The question addressed here is at which biaxial strain in the (001) plane the minimum direct gap of SrHfO3 (I4/mcm) reaches 5.733 eV, within 0.010 eV. It is answered by HSE06@PBE calculations in GPAW. The crystal structures used here had previously been relaxed with PBE. Runs can be performed at 0, +1.5, +3 and +4.5 % and at no other settings.

Starting at 0 %, the calculation returns 5.886 eV. The search began at an extreme of the available settings. The value obtained there was too high, which leaves only settings on one side. Of these, +1.5 % is taken next and gives 5.805 eV. The straight line through the two most recent results meets the target at roughly +2.8 %. At +3 %, the nearest setting that can be used, the calculation gives 5.736 eV. Since this is within the tolerance, the search terminates here, having required three runs.